The task is to find the thickness of a film with (10-10) faces at which ZnO (wurtzite) has a mean nearest-neighbour distance of 1.9542 Å, to within 0.0020 Å. I use MACE-MPA-0+D3(BJ) in MACE for the runs. The workflow only runs at a fixed set of settings, so I can choose among 5.7, 8.5, 11.4 and 14.2 Å and no other values.

Starting at 5.7 Å, I get 1.9044 Å. Run one was made at the extreme setting and fell short of the target. With the remaining settings all on one side, 11.4 Å came next. Its result was 1.9437 Å. The direction was right, but the step fell short, so the next run is at 14.2 Å. It yields 1.9528 Å. The value is within the tolerance, which completes the search in three runs.

All runs described so far are summarized below, listed in the order they were made.

| thickness (Å) | mean nearest-neighbour distance (Å) |
|---|---|
| 5.7 | 1.9044 |
| 11.4 | 1.9437 |
| 14.2 | 1.9528 |